We search for the strain along [111] under uniaxial stress that sets the volume per atom of CdSe (zinc blende) to 29.15 Å³ within 0.01 Å³. Each run uses r2SCAN in VASP. Calculations are available only at 0, +0.75, +1.5 and +2.25 %.

The first run, at +1.5 %, gives 29.07 Å³.

The current result is too low. It is known that stretching a crystal usually gives it more volume. This points to +2.25 %, which yields 29.15 Å³. It matches 29.15 Å³ within the tolerance. The search ends after two runs.